The elastic constant C12 of 8 crystals that contain gallium is calculated one candidate at a time, with LDA in CP2K, until one comes within 5.0 GPa of 69.0 GPa. The candidates and their formation energies, taken from earlier calculations, are as follows.

| candidate | structure | formation energy (eV/atom) |
|---|---|---|
| YGa3 | Cu3Au type | -0.60 |
| AlGaIn2O6 | P-6m2 | -2.27 |
| Ga2InBiO6 | P-3m1 | -1.76 |
| GaAl3As4 | P-43m | -0.45 |
| GaSe | R3m | -0.57 |
| AlGa2P3 | I-4m2 | -0.50 |
| AlGaAg2S4 | I-4 | -0.75 |
| GaIn3H12 | R-3m | 0.15 |

The choice was guided by a trend found in earlier results for crystals that contain gallium: where the formation energy is higher, the elastic constant C12 is mostly lower. For the first candidate, AlGa2P3, the elastic constant C12 comes out as 33.3 GPa. The value falls short of the target. The next candidate therefore has a lower formation energy: AlGaAg2S4, at -0.75 eV/atom, which gives 72.4 GPa. As the result lies within the tolerance, the search ended with this crystal.